Using the unnamed code with PBEsol, we calculate the formation energy of 14 crystals that contain calcium one by one until one comes to -1.0896 eV/atom, within 0.0900 eV/atom.

Below is the mean nearest-neighbour distance of each candidate, as obtained in earlier calculations.

| candidate | structure | mean nearest-neighbour distance (Å) |
|---|---|---|
| Ca3TaO4 | Pm-3m | 2.31 |
| CaCuBi | half-Heusler | 2.85 |
| CaMnBiBr | Pmm2 | 2.77 |
| Ca2Mg4Te5S | C2/m | 2.89 |
| Ca5ZnO6 | Amm2 | 2.19 |
| CaPb3F8 | Pm-3m | 2.44 |
| Ca2ZrGeO6 | Amm2 | 1.96 |
| CaLa3As3S | P-6m2 | 2.88 |
| CaZrAl2O6 | P4/mmm | 1.97 |
| CaMg2ZnCd2Se6 | Cm | 2.56 |
| CaReF6 | R-3m | 2.03 |
| CaAl2Te4 | P-42m | 2.69 |
| CaSi2 | I4_1/amd | 2.55 |
| Ca2Ni2O5 | P4/mmm | 1.99 |

In earlier results for crystals that contain calcium, the mean nearest-neighbour distance and the formation energy mostly rose together, with a larger mean nearest-neighbour distance matching a higher formation energy. This informs which candidate comes next.

The first result, for CaPb3F8, is -2.7322 eV/atom. Too low. The next choice is CaLa3As3S, whose mean nearest-neighbour distance of 2.88 Å is larger, and its result is -1.3136 eV/atom. To raise the value, the next candidate has a larger mean nearest-neighbour distance. This is Ca2Mg4Te5S at 2.89 Å, giving -1.1496 eV/atom. This crystal falls within the tolerance and is therefore the match. The search took three runs.